## The longitudinal speed of sound of PbS (rock salt) as a function of share of S replaced by Te

To pin down the share of S replaced by Te at which PbS (rock salt) had a longitudinal speed of sound of 3.081 km/s, within 0.030 km/s, a series of rev-vdW-DF2 runs was made in CP2K 2026.2. Only a fixed set of settings was available for the simulations: 0, 25, 50, 75 and 100 %.

The initial run was made at 50 % and gave 3.260 km/s. That was too high, and a single run could not show which way to go, so a second run followed at 100 %. It gave 3.069 km/s. That settled it. The result lay within the tolerance, and two runs had been enough. Between the runs, the precise target of 3.081 km/s corresponded to roughly 96.9 %.